**How we picked a crystal by its band gap from crystals that contain gallium**

We had 13 crystals that contain gallium and wanted one with a band gap of 0.79 eV, give or take 0.05 eV. Each candidate took its own PBEsol calculation in VASP 6.6.1, one after the other.

Here is the mean nearest-neighbour distance for each candidate, as known from earlier calculations.

| candidate | mean nearest-neighbour distance (Å) |
|---|---|
| ZnGaNO (Pmc2_1) | 1.919 |
| GaInSbP (I2_12_12_1) | 2.498 |
| Sr3Ga (Fm-3m) | 3.603 |
| TiGa (CsCl type) | 2.709 |
| Ga2InB2P5 (I-4m2) | 2.180 |
| CaGaGeH (P3m1) | 2.078 |
| Ga3AlN4 (R-3m) | 2.082 |
| Ga3AsP2 (P-4m2) | 2.381 |
| HfGa4Si2GeO14 (Cm) | 1.747 |
| Al2Ga3Sb2N3 (R3m) | 2.087 |
| Li4AlGaRh2 (P-4m2) | 2.551 |
| Ga4As3P (I-42m) | 2.398 |
| AlGaPN (Pm) | 2.039 |

We relied on a trend from earlier results for crystals that contain gallium: a larger mean nearest-neighbour distance mostly came with a smaller band gap.

1. The search began with Ga3AlN4, at 1.26 eV.
2. Since the result was above the target, we moved to a larger mean nearest-neighbour distance and took Ga3AsP2 (2.381 Å), which gave 1.26 eV.
3. To bring the value down, the next pick had a larger mean nearest-neighbour distance. It was TiGa, whose mean nearest-neighbour distance was 2.709 Å, and the result was 0.00 eV.
4. From the last two results, a straight line gave about 2.503 Å as the mean nearest-neighbour distance to aim for. Among the remaining crystals GaInSbP was closest, at 2.498 Å, and it gave 0.26 eV.
5. To bring the value up, the next pick had a smaller mean nearest-neighbour distance. It was Ga4As3P, whose mean nearest-neighbour distance was 2.398 Å, and the result was 0.76 eV.

That matched the target of 0.79 eV, and the search ended after five runs.